At what pressure does the minimum optical phonon frequency of Ti4CN3 (Pm-3m) reach 281.0 cm⁻¹, within 0.5 cm⁻¹? Calculations with r2SCAN in the unnamed plane-wave code answer the question. The calculations could be run only at 0, 2.5, 5, 7.5 and 10 GPa.

The first run, at 0 GPa, gives 277.8 cm⁻¹.

Starting at one end of the range gave a value below the target. The search can now only go in one direction. It continues with 2.5 GPa. The result there is 280.7 cm⁻¹.

This meets the target closely enough, and the search ends.